Goal: among 15 crystals that contain aluminium, find one with a minimum direct gap of 1.97 eV, within 0.20 eV. Minimum direct gap is calculated one candidate at a time with PBE+D3 in VASP. Geometry came from a prior PBEsol relaxation. The table lists the known mean atomic mass of each candidate.

```
candidate     structure  mean atomic mass (u)
Al2GaInSe6           Cm                  71.2
AlIn2Sb3           Imm2                 103.7
AlP         zinc blende                  29.0
AlGaBP3            Imm2                  33.4
LiAlO2             R-3m                  16.5
AlIn4As3P2        I-4m2                  77.3
Al3As2P            P3m1                  43.6
Al2O3               R3m                  20.4
LaAl2BiO6      P4_2/mcm                  49.8
AlBP2               R3m                  24.9
GaAlAs2             R3m                  61.6
La2AlGaO6           R-3                  47.1
AlGaInN3           P2_1                  42.3
Na3AlSeC           Ima2                  31.2
AlAgS2             P3m1                  49.7
```

Earlier results for crystals that contain aluminium show that a higher mean atomic mass mostly comes with a smaller minimum direct gap. This guides the choice of candidate.

Starting point AlP, result 3.26 eV. The result is above target, so La2AlGaO6, with a higher mean atomic mass of 47.1 u, is next. It gives 4.42 eV. La2AlGaO6 goes the wrong way. Mean atomic mass alone does not decide the outcome. Result too high. Next candidate AlIn4As3P2, mean atomic mass 77.3 u, higher than before. Result 0.46 eV. The last two points, joined by a straight line, reach the target at mean atomic mass ≈ 65.8 u. Next GaAlAs2 (61.6 u): 0.84 eV. Result too low. Next candidate AlAgS2, mean atomic mass 49.7 u, lower than before. Result 1.99 eV. Target met. This crystal ends the search after five runs.